# The formation energy of crystals that contain iodine and the search for a match

We look among 8 crystals that contain iodine for a formation energy of −0.248 eV/atom, within 0.040 eV/atom. The formation energy is computed for a single candidate at a time, using PBEsol in VASP. Past calculations have worked out the mean nearest-neighbour distance for each of these crystals. The table below collects them.

```json
[
  {"candidate": "TaCu3As2I2 (Cc)", "mean nearest-neighbour distance (Å)": 2.4334},
  {"candidate": "Cs2AgSbI6 (P4/mmm)", "mean nearest-neighbour distance (Å)": 3.1549},
  {"candidate": "ScPbSe2I (I-4m2)", "mean nearest-neighbour distance (Å)": 2.7659},
  {"candidate": "RbIBr2 (P4/mmm)", "mean nearest-neighbour distance (Å)": 2.8827},
  {"candidate": "KCdI2Br (P4/mmm)", "mean nearest-neighbour distance (Å)": 3.0629},
  {"candidate": "Cs2NaInI6 (P4/mmm)", "mean nearest-neighbour distance (Å)": 3.1267},
  {"candidate": "KTiPI (R3m)", "mean nearest-neighbour distance (Å)": 2.7639},
  {"candidate": "MnCdPI (Cm)", "mean nearest-neighbour distance (Å)": 2.5013}
]
```

Earlier results give a useful hint, at least for crystals that contain iodine. The mean nearest-neighbour distances and formation energies mostly move in opposite directions. So a candidate with a larger mean nearest-neighbour distance likely has a lower formation energy. The first candidate is ScPbSe2I. Its formation energy comes out at −0.928 eV/atom. The result is below the target. We turn to a crystal with a smaller mean nearest-neighbour distance: TaCu3As2I2, at 2.4334 Å. Its result is −0.081 eV/atom. A straight line through the last two results puts the target at a mean nearest-neighbour distance of about 2.4990 Å. Of the crystals left, MnCdPI comes closest, at 2.5013 Å. It gives −0.085 eV/atom. Too high. KTiPI has a larger mean nearest-neighbour distance, namely 2.7639 Å, so it comes next. It gives −0.801 eV/atom. So the search comes up empty. The wanted mean nearest-neighbour distance should sit between 2.5013 Å and 2.7639 Å. That follows from the results so far and from the rule that guided the search. But none of the remaining candidates lies in that range. The closest was MnCdPI, with −0.085 eV/atom.